Searching crystals of space group I-42d for a chosen maximum zone-centre phonon frequency without LO shift

This entry searches 11 crystals of space group I-42d for a maximum zone-centre phonon frequency without LO shift of 496.34 cm⁻¹. A deviation of 30.00 cm⁻¹ is accepted. Each candidate is calculated in turn with PET-MAD-S 1.6 in UPET 0.3.1. Earlier calculations provide the volume per atom for all candidates. The table gives them.

```
candidate  volume per atom (Å³)
AlAuTe2                  29.981
ZnSnAs2                  25.311
CdPbAs2                  29.883
SiSnAs2                  24.441
ZnSnSb2                  31.420
NaBO2                     8.432
LiGaS2                   19.997
CuBiN2                   14.486
ZnSnP2                   22.674
Zr2SiN4                  12.577
MgGeAs2                  24.802
```

This search draws on earlier results for crystals of space group I-42d. In those, the maximum zone-centre phonon frequency without LO shift was mostly lower when the volume per atom was larger. The next candidate is chosen accordingly. Candidate one is MgGeAs2. The calculated value is 292.08 cm⁻¹. A result that is too low calls for a smaller volume per atom. The candidate LiGaS2 has 19.997 Å³. It yields 377.45 cm⁻¹. The linear estimate from the last two results is a volume per atom of roughly 13.305 Å³. Zr2SiN4, with 12.577 Å³, is the closest of those left, and its result is 838.60 cm⁻¹. The value is too high. The search moves to a larger volume per atom. For CuBiN2, with 14.486 Å³, the result is 493.52 cm⁻¹. With this result the search is complete after four runs. This crystal is the answer.